**Screening films that contain silicon by their density of states near the Fermi level**

Among 10 films that contain silicon, one is sought whose density of states near the Fermi level is 0.231 states/eV per atom within 0.020 states/eV per atom. Calculations with r2SCAN in the unnamed code are run on one candidate after another.

Here is the mean nearest-neighbour distance of each candidate, from earlier calculations.

| candidate | crystal structure | film | mean nearest-neighbour distance (Å) |
|---|---|---|---|
| Si2C(001) | Fd-3m | 10.1 Å | 1.9815 |
| Zr3Hf4TiSi8(001) | – | 12 Å, Ti at the surface | 2.5372 |
| IrRuSi2(110) | P4/mmm | 19.0 Å | 2.4788 |
| YNbBe2Si2(11-20) | P-3m1 | 5.6 Å | 2.4024 |
| Ti2SiGe(010) | C2/m | 5.5 Å | 2.6310 |
| CoNiSiGe(010) | Pmc2_1 | 17.3 Å | 2.2663 |
| CoNiSi2(001) | P2_1 | 4.5 Å | 2.2638 |
| Ta2NbSi2Ge4(001) | – | 13 Å, Ge at the surface | 2.6188 |
| Ti3MoSi2C6(100) | C2 | 9.7 Å | 1.8998 |
| Ni2SiGe(100) | P2_1 | 18.2 Å | 2.3393 |

For films that contain silicon, the mean nearest-neighbour distance and the density of states near the Fermi level have mostly risen together in earlier results. So we pick candidates with that in mind.

The search opens with Ti2SiGe(010), whose density of states near the Fermi level is 0.815 states/eV per atom.

The last result sits above the target. Next comes Ti3MoSi2C6(100), with its smaller mean nearest-neighbour distance of 1.8998 Å, and it gives 0.227 states/eV per atom.

This is the one. No further candidates are needed.